The aim is to identify, among 12 crystals that contain chlorine, a crystal whose band gap is 1.57 eV within 0.09 eV. Calculations with PBEsol in VASP are performed on one candidate at a time.

Previous calculations have established the formation energy of each candidate, and these values are summarized in the table.

<table>
<tr><th>candidate</th><th>structure</th><th>formation energy (eV/atom)</th></tr>
<tr><td>Al2Ga2P3Cl3</td><td>C2</td><td>−0.5833</td></tr>
<tr><td>Ag4BN2Cl</td><td>P4/mmm</td><td>0.2224</td></tr>
<tr><td>Cs6ZnCuCl10</td><td>I-42m</td><td>−1.6705</td></tr>
<tr><td>Li2TaNbP2Cl2</td><td>P-6m2</td><td>−0.6543</td></tr>
<tr><td>CsAg2ICl2</td><td>P2_1/m</td><td>−0.9609</td></tr>
<tr><td>Cs2NaLaBr5Cl</td><td>I4mm</td><td>−2.0168</td></tr>
<tr><td>Pb2NCl</td><td>P-4m2</td><td>0.0538</td></tr>
<tr><td>K2TlBiCl6</td><td>Fm-3m</td><td>−1.3497</td></tr>
<tr><td>Sr10As5Br4Cl</td><td>R-3m</td><td>−1.6527</td></tr>
<tr><td>Ca6As2Br3Cl3</td><td>P4mm</td><td>−1.9640</td></tr>
<tr><td>In2BrCl</td><td>Amm2</td><td>−0.7635</td></tr>
<tr><td>CdAg6Cl8</td><td>Fm-3m</td><td>−0.5603</td></tr>
</table>

Earlier results for crystals that contain chlorine show that those with a higher formation energy mostly have a smaller band gap, and this tendency guides the choice of candidates.

The search begins with Li2TaNbP2Cl2, for which the calculation gives 0.00 eV. This result is too low, so a crystal with a lower formation energy is taken next: Sr10As5Br4Cl, whose formation energy is −1.6527 eV/atom. It gives 1.27 eV. Joining the last two results by a straight line indicates a formation energy of roughly −1.8885 eV/atom for the target. The nearest remaining candidate is Ca6As2Br3Cl3 (−1.9640 eV/atom), which gives 1.56 eV. Accordingly, this is the crystal sought, and no further candidates need to be examined.